Finding a target density of states near the Fermi level among crystals of space group R3m

Among 10 crystals of space group R3m, which one has a density of states near the Fermi level of 0.31 states/eV per atom to within 0.03 states/eV per atom? We calculate the density of states near the Fermi level with LDA in ABINIT, taking one candidate at a time. Before these calculations, the structures were relaxed with a different method, PBEsol.

The known values of the mean atomic mass for all candidates are collected in the table below.

```
candidate  mean atomic mass (u)
HfTiNO                    64.09
Ti4C3                     32.50
HfCrSiC                   67.65
In2SbP                    95.59
HfTaVC2                   86.88
ZrHfNO                    74.93
HfSnNO                    81.80
AlAuO2                    63.99
In2BiP                   117.40
TiCrSiC                   34.99
```

Earlier results for crystals of space group R3m show that those with a higher mean atomic mass mostly have a lower density of states near the Fermi level. We use this to guide the choice among the candidates.

The first candidate is In2SbP. Its density of states near the Fermi level is 0.06 states/eV per atom. Too low. Following the rule of thumb, we move to a lower mean atomic mass and calculate HfCrSiC (67.65 u), which gives 0.60 states/eV per atom. Drawing a straight line through the last two results, we expect the target near a mean atomic mass of 82.65 u. The closest remaining candidate is HfSnNO (81.80 u), which yields 0.12 states/eV per atom. From a straight line through the two latest results, the target should be near a mean atomic mass of 76.20 u. The nearest candidate left is ZrHfNO, at 74.93 u, with a result of 0.37 states/eV per atom. Here the search stops with no hit. The rule behind the search, applied to the results gathered so far, calls for a mean atomic mass between 74.93 u and 81.80 u. No candidate left untried lies between these bounds. The best result obtained is still that of ZrHfNO, which gave 0.37 states/eV per atom.